We searched 15 crystals of space group P4/mmm for a crystal whose density equals 10.5 g/cm³ to within 0.4 g/cm³, calculating one candidate at a time with PBE in the unnamed code.

The following table gives the mean atomic mass of each candidate, which was available beforehand.

| candidate | mean atomic mass (u) |
|---|---|
| Mg3CdSe4 | 62.7 |
| NaBi | 116.0 |
| ScW | 114.4 |
| NiCu5 | 62.7 |
| Ga2BAs3 | 62.5 |
| TaSBr | 97.6 |
| TaRu5 | 114.4 |
| ZrAgW | 127.6 |
| Zn2N | 48.3 |
| Mg3B | 20.9 |
| LaScN2 | 53.0 |
| Ir | 192.2 |
| Si2As | 43.7 |
| Ta3AlN4 | 78.2 |
| SrTiC | 49.2 |

Earlier results for crystals of space group P4/mmm had shown a tendency for those with a higher mean atomic mass to have a higher density as well, and the search made use of this.

1. Starting with Ga2BAs3, we obtained 5.3 g/cm³.
2. The value was below the target. A crystal with a higher mean atomic mass, ScW at 114.4 u, was calculated next and yielded 10.3 g/cm³.

This value agreed with the target of 10.5 g/cm³ within the tolerance, and the crystal was taken as the one sought.